In search of the right biaxial strain in the (001) plane: the volume per atom of ZrNbCrN3 (Imm2)

At which biaxial strain in the (001) plane does the volume per atom of ZrNbCrN3 (Imm2) reach 10.170 Å³, within 0.010 Å³? Calculations with PBEsol in VASP are used to answer this question. Calculations are available only at the following settings: -2.25, -1.5, -0.75 and 0 %.

Starting at 0 % gives a value of 10.345 Å³. It is well established that stretching a crystal usually gives it more volume. As the current result was too high, the setting -1.5 % was the sensible next choice, and it returned 10.165 Å³. This meets the target within the tolerance, and two runs were needed in all.